# Finding the share of P replaced by As that gives Be2SiGeP4 (I-4) a desired Debye temperature

The question addressed here is at which share of P replaced by As the Debye temperature of Be2SiGeP4 (I-4) reaches 525.5 K, within 9.0 K, and it is answered by r2SCAN calculations in VASP. Calculations are available only at 0, 25, 50, 75 and 100 %, so the answer can be given only in terms of these settings.

A first calculation at 100 % gives a value of 450.3 K. With the first run at one end of the range producing a value that was too low, only settings lying on one side were left to examine. Of these, 50 % came next, and the result was 526.5 K. No further calculation is required, as this result already lies within the tolerance. Between the runs already made, the value of exactly 525.5 K would be reached at roughly 50.7 %, according to an interpolation.